We seek the strain along [0001] under uniaxial stress at which Cu2TeSe (P-6m2) attains a mean nearest-neighbour distance of 2.5811 Å to within 0.0010 Å, determining it through LDA calculations in SIESTA. In practice this question can only be addressed at -1.6, -0.8, 0, +0.8 and +1.6 %, since these are the only settings at which runs are possible.

A calculation at -0.8 % provides the starting value of 2.5704 Å. The result so far was too low, and since stretching a crystal usually moves its atoms apart, the next run used +0.8 %, which gave 2.5816 Å. This lies within the tolerance, and the search ended there. Between the calculated settings, exactly 2.5811 Å would correspond to roughly +0.729 %.